The question is which of 12 crystals that contain silicon has a mean nearest-neighbour distance of 1.826 Å to within 0.030 Å. The mean nearest-neighbour distance is obtained candidate by candidate from r2SCAN calculations in VASP 6.6.1.

The following list gives the known mean atomic mass for all candidates.

```
candidate    structure  mean atomic mass (u)
Ge2SiN4         P2_1/m                 32.77
Na2SiO3         Cmc2_1                 20.34
ZrCo2Si2        I4/mmm                 53.05
Si3Sn5C2            Cm                 70.18
Si11Ge5             Pm                 42.01
ZrTiSi2Ge2          P2                 56.75
Si3Sn            Fm-3m                 50.74
Mo3Si4Ge2           C2                 60.61
Si2GePbO8         P3m1                 38.67
Si9Ge               Cm                 32.54
Pd3PtSi2Ge2         Pm                 89.47
Si6GeSnO16        C2/m                 25.66
```

Earlier results for crystals that contain silicon show that those with a higher mean atomic mass mostly have a larger mean nearest-neighbour distance, and we use this to guide the choice of the next candidate.

1. Beginning with Pd3PtSi2Ge2, we find a mean nearest-neighbour distance of 2.450 Å.
2. The value is too high. A lower mean atomic mass should help, so we take ZrTiSi2Ge2, whose mean atomic mass is 56.75 u, and obtain 2.610 Å.
3. The result for ZrTiSi2Ge2 moved away from the target, against the rule of thumb, so the mean atomic mass is not all that counts. The search continues nonetheless. Since the result is above the target, we turn to a crystal with a lower mean atomic mass, namely Na2SiO3 (20.34 u). It gives 1.841 Å.

This crystal satisfies the target of 1.826 Å, which ends the search.